We searched 9 crystals that contain rubidium for a band gap of 3.442 eV (within 0.100 eV). The band gap of each candidate was computed in turn with PBE0 in VASP. Structural relaxation was carried out separately, with r2SCAN, ahead of these calculations. Below, the candidates are listed together with their known mean atomic mass.

| candidate | mean atomic mass (u) |
|---|---|
| RbK2Bi (Heusler) | 93 |
| RbMgBi (P4/nmm) | 106 |
| Rb3Mo2Cl9 (P6_3/mmc) | 55 |
| Rb3Bi (Fm-3m) | 116 |
| Rb3W2Cl9 (P6_3/mmc) | 67 |
| RbNiCl3 (P6_3/mmc) | 50 |
| Rb3Cr2Cl9 (P6_3/mmc) | 49 |
| Rb2KBi (F-43m) | 105 |
| RbCl (rock salt) | 60 |

Earlier results for crystals that contain rubidium show that those with a higher mean atomic mass mostly have a smaller band gap, and we use this to guide the choice among them.

Calculating RbCl first, we find a band gap of 6.997 eV.

The result exceeds the target, which points to a higher mean atomic mass. We therefore take Rb3Bi (116 u) and obtain 1.182 eV.

The last two results, joined by a straight line, suggest a mean atomic mass of about 94 u. Among the remaining crystals, RbK2Bi with 93 u is closest. Its result is 1.365 eV.

This is too low, so we turn to a crystal with a lower mean atomic mass: Rb3W2Cl9, whose mean atomic mass is 67 u. It gives 2.752 eV.

None of the candidates left untried has a mean atomic mass between 60 u and 67 u, which is where the results and the search rule place the crystal we want. We therefore close the search without a match. Of all the crystals computed, Rb3W2Cl9 came nearest, at 2.752 eV.